I searched for the strain along [0001] under uniaxial stress at which the calculated volume per atom of SrMnFeBiO6 (R3) equals 11.92 Å³ within 0.02 Å³. All runs used PBE in VASP 6.6.1. I could run the calculations only at the following settings: -4.5, -3, -1.5 and 0 %.

The first run, at 0 %, gave 11.98 Å³. The last result was too high, and because stretching a crystal usually gives it more volume, the following run used −1.5 %. It returned 11.88 Å³. The search ended without a match. The target of 11.92 Å³ falls between the results for the neighbouring settings −1.5 % and 0 %, but both lie outside the tolerance. I report −1.5 % as the closest, at 11.88 Å³, and linear interpolation places the target near −0.9 %.